Goal: a lattice parameter c of 13.8172 Å for NbCrN2 (R-3m), within 0.0200 Å, by varying the pressure. All runs use PBEsol in VASP. Each run must use one of the following settings: 0, 5, 10, 15 and 20 GPa.

Starting at 0 GPa, the result is 14.1526 Å.

So far the value is too high. Given that pressure usually shortens the lattice parameters, 10 GPa is run next and produces 13.9293 Å.

A straight line through the last two runs reaches the target at about 15.0 GPa. The nearest available setting, 15 GPa, gives 13.8301 Å.

This meets the target 13.8172 Å within the tolerance. The search ends here, after three runs.